Screening crystals that contain silicon for a target minimum direct gap

The search looked for a minimum direct gap of 2.5 eV, within 0.2 eV, among 15 crystals that contain silicon. Each candidate was calculated in turn in CP2K 2026.2 at the PBE level. The geometries used here came from an earlier relaxation with r2SCAN. The following table gives the known mean atomic mass of each candidate.

<table>
<tr><th>candidate</th><th>structure</th><th>mean atomic mass (u)</th></tr>
<tr><td>SnSiO4</td><td>P2_1/c</td><td>35.1</td></tr>
<tr><td>TiSiO4</td><td>Pmma</td><td>23.3</td></tr>
<tr><td>TiSi2O6</td><td>C222</td><td>22.2</td></tr>
<tr><td>HfSi2C3</td><td>I-4m2</td><td>45.1</td></tr>
<tr><td>Si2GeSnO8</td><td>P3</td><td>31.3</td></tr>
<tr><td>Hf3Si3N8</td><td>P31c</td><td>52.3</td></tr>
<tr><td>K2SiF6</td><td>Fm-3m</td><td>24.5</td></tr>
<tr><td>Si3Ge</td><td>P-4m2</td><td>39.2</td></tr>
<tr><td>NbSi2BiO8</td><td>I-4m2</td><td>40.5</td></tr>
<tr><td>CsAlSiO4</td><td>P6_3</td><td>36.0</td></tr>
<tr><td>SiGe3O8</td><td>P2</td><td>31.2</td></tr>
<tr><td>ZrSiC2</td><td>P6_3mc</td><td>35.8</td></tr>
<tr><td>Zn4SiGeO8</td><td>P3m1</td><td>35.0</td></tr>
<tr><td>ZnSiO3</td><td>Cm</td><td>28.3</td></tr>
<tr><td>Zr3Si3N8</td><td>C2</td><td>33.6</td></tr>
</table>

Earlier results for crystals that contain silicon showed that those with a higher mean atomic mass mostly had a smaller minimum direct gap, and this guided the choice of candidates.

The calculation for ZrSiC2, the starting candidate, gave 0.7 eV.

Since the value fell short of the target, the next candidate was SiGe3O8, with a lower mean atomic mass of 31.2 u. Its result was 2.5 eV.

This crystal matched the target of 2.5 eV, and the search was ended after two runs.